Find the share of Tl replaced by Ga that brings the lattice parameter a of LaMgTl (P-62m) to 7.77 Å within 0.01 Å. Calculations use PET-OMat-S in UPET. Restrict the search to 0, 33.3, 66.7 and 100 %, since these are the only settings at which runs can be carried out.

The first run, at 0 %, gives 7.86 Å. The first run, at the outermost setting, gave a value that is too high. With that, the search can only move in one direction. Next comes 66.7 %, with a result of 7.72 Å.

A straight line through the last two runs reaches the target at about 43 %. The nearest available setting is 33.3 %, which gives 7.77 Å. That is close enough to the target, so we stop here.